A series of MACE-MPA-0 calculations with MACE was used to identify the strain along [0001] under uniaxial stress at which the volume per atom of Li2TaVO6 (R3) comes to 10.474 Å³, within 0.010 Å³. Calculations are available only at the following settings: 0, +1, +2 and +3 %.

The search started at 0 % with a result of 10.351 Å³.

Because stretching a crystal usually gives it more volume, a value that is too low indicates on which side the target lies. The next run was therefore made at +2 % and yielded 10.476 Å³.

The result is within the tolerance, so no further runs were required.